### Biaxial strain in the (010) plane and the mean nearest-neighbour distance of Si5Ge3Sn4 (Cm): locating a target value

Exercise: at which biaxial strain in the (010) plane does the mean nearest-neighbour distance of Si5Ge3Sn4 (Cm) reach 2.417 Å, within 0.002 Å? We answer this with calculations using LDA in GPAW 26.7.0. The allowed settings are -1, 0, +1 and +2 %. We cannot run a calculation at any other setting.

We start at 0 %. The result is 2.429 Å. The value so far is too high. We know that stretching a crystal usually moves its atoms apart. So the next setting is -1 %, on the side this points to. It gives 2.416 Å. This meets the target of 2.417 Å within the tolerance. The search took two runs. If we interpolate between the runs, the value 2.417 Å lies at about -0.92 %.